Task: find the biaxial strain in the (010) plane at which the mean nearest-neighbour distance of Pt3IrSi2Ge2 (Pm) reached 2.4485 Å, within 0.0010 Å. Calculations were run with PBEsol in VASP. Runs were possible only at -1.5, 0, +1.5 and +3 %.

Run 1 was made at 0 % and gave 2.4399 Å. Result too low. Because stretching a crystal usually moves its atoms apart, the search moved to +3 %, which returned 2.4570 Å.

Fitting a straight line to the last two runs gave about +1.5 %. The closest setting on hand, +1.5 %, was run next and gave 2.4481 Å. This result was close enough to the target of 2.4485 Å, within the tolerance, and the search was finished.